MgZnO2 (P-6m2): setting the density through the choice of biaxial strain in the (10-10) plane

Which biaxial strain in the (10-10) plane brings the density of MgZnO2 (P-6m2) to 4.606 g/cm³, within 0.004 g/cm³? Calculations with r2SCAN+D3(BJ) in VASP can answer this. The available settings are limited to -2.25, -1.5, -0.75 and 0 %, so the answer has to be taken from among these.

At -1.5 %, the calculation gives 4.636 g/cm³.
At this point the result is too high. It is known that stretching a crystal usually lowers its density, so the search moves to -0.75 %. This gives 4.608 g/cm³.
With the result inside the tolerance, the search stops at this point.